We want a mean nearest-neighbour distance of 2.2924 Å for Ni4Si3Ge (P2_1), within 0.0007 Å. The setting to change is the biaxial strain in the (001) plane. All runs are PBE calculations in CP2K. The choice is limited to -4.5, -3, -1.5 and 0 %. A run at a setting in between is not possible.

We begin with 0 % and obtain 2.3057 Å. With the value too high, and knowing that stretching a crystal usually moves its atoms apart, we choose -1.5 %. This run gives 2.2984 Å. By a straight line through the last two runs, the target lies near -2.7 %. The nearest setting is -3 %. It yields 2.2953 Å. Fit a straight line to the last two points. It predicts the target at about -4.4 %. So we try -4.5 %, which gives 2.2920 Å. This is close enough to 2.2924 Å. The search ends after four runs.